## Search among crystals that contain sulfur for a given band gap

The task is to find, among 13 crystals that contain sulfur, one whose band gap is 1.84 eV within 0.10 eV. Calculations use PBEsol+D3 in GPAW, one crystal at a time. The mean nearest-neighbour distance of each candidate, known from earlier calculations:

\begin{tabular}{lrr}
\hline
candidate & structure & mean nearest-neighbour distance (Å) \\
\hline
SnS2 & CdI2 type & 2.5638 \\
Bi2S3 & R-3m & 2.7607 \\
Hg4Te2SeS & P-42m & 2.6213 \\
CuS & P4\_2/mmc & 2.2527 \\
CaSO4 & F-43m & 1.5984 \\
GeSeS & P3m1 & 2.4633 \\
Na3PS4 & I-43m & 2.3415 \\
InBiS3 & R3c & 2.5799 \\
MgZn2S3 & P3m1 & 2.3199 \\
LiS2ClO2 & Imm2 & 1.7551 \\
ZnAl2S4 & spinel & 2.3227 \\
SO3 & R-3c & 1.6774 \\
Mg3ZnS4 & P-43m & 2.3632 \\
\hline
\end{tabular}

Earlier results for crystals that contain sulfur show that those with a larger mean nearest-neighbour distance mostly have a smaller band gap. This guides the choice here. Hg4Te2SeS is run first and yields 0.00 eV. The result falls short, so the search moves to a smaller mean nearest-neighbour distance: CuS (2.2527 Å) yields 0.00 eV. To bring the value up, LiS2ClO2 follows, whose mean nearest-neighbour distance of 1.7551 Å is smaller. Result: 1.88 eV. This is the crystal the search was for, and no further candidate is checked.